We searched for the pressure that brings the lattice parameter a of VC (rock salt) to 4.106 Å within 0.002 Å, using PBEsol in VASP. No setting other than 0, 3, 6 and 12 GPa can be run.

At 0 GPa, the starting value is 4.119 Å. 3 GPa is run next, because the value is too high and pressure usually shortens the lattice parameters. It gives 4.107 Å. The target, 4.106 Å, is met within tolerance, and the search ends.